### Adjusting the biaxial strain in the (0001) plane to reach a target band gap in Zn2GaIn3O8 (R-3m)

Our goal is a band gap of 2.90 eV for Zn2GaIn3O8 (R-3m), within 0.02 eV, and the setting we can change is the biaxial strain in the (0001) plane. We find it by running HSE06@PBE calculations in GPAW. These calculations did not relax the structures themselves. The structures had already been relaxed with r2SCAN. To answer this, we work with a short list of settings: -2.4, -1.2, 0, +1.2 and +2.4 %. No other settings can be used for the runs.

Our first calculation is at -2.4 %, and the result is 3.10 eV.

With -1.2 %, the next run gives 3.06 eV. We chose this setting because the first run, made at one end of the range, gave a value that was too high, which leaves only the settings on one side.

The last two runs define a straight line, and that line reaches the target near +3.6 %. The closest setting on offer is +2.4 %. It gives 2.76 eV.

A straight line through the last two runs reaches the target at about +0.7 %. The nearest setting available is +1.2 %, and it gives 2.89 eV.

Because this is within the tolerance, the search is finished after four runs.